The question addressed was at what thickness of a film with (010) faces the electron affinity of SrS3 (Aea2) would be 3.44 eV, with a tolerance of 0.03 eV. It was answered by a series of LDA calculations in VASP 6.6.1. Structural relaxation had been carried out separately, with HSE06, prior to these calculations. The calculations were restricted to 4, 8.1, 12.1 and 16.1 Å, and no other settings were available.

The first run, at 12.1 Å, gave 3.87 eV.
The result exceeded the target. With only one run, the direction of change was not yet known, so a further run was made at 4 Å, which gave 3.42 eV.
The value was within the tolerance, so the search concluded after two runs.